Among 12 crystals of space group Pm that contain oxygen, which one has a volume per atom of 9.612 Å³ to within 0.200 Å³? I find out by calculating candidates one by one with PBE, in GPAW.

For every candidate I already have the mean atomic mass, as the following table shows.

| candidate | mean atomic mass (u) |
|---|---|
| TiSi2SnO8 | 29.23 |
| Si2GeSnO8 | 31.29 |
| Sc3InO6 | 34.57 |
| TaNbO5 | 50.55 |
| In2SiGeO7 | 40.21 |
| WSnO5 | 54.65 |
| HfWO5 | 63.19 |
| Mg6ZnCd3O10 | 35.42 |
| MgZn3O4 | 35.56 |
| Mg6Zn3CdO10 | 30.72 |
| LaLu2YO6 | 67.38 |
| HfTi2VO8 | 37.76 |

Earlier results for crystals of space group Pm that contain oxygen show that those with a higher mean atomic mass mostly have a larger volume per atom, and I use this to guide the choice. A first calculation, for LaLu2YO6, gives a volume per atom of 14.169 Å³. Too high. I therefore pick In2SiGeO7, whose mean atomic mass is lower at 40.21 u, and obtain 12.950 Å³. To bring the value down I take TiSi2SnO8, whose mean atomic mass of 29.23 u is lower. It yields 9.807 Å³. This crystal meets the target of 9.612 Å³, so the search ends here.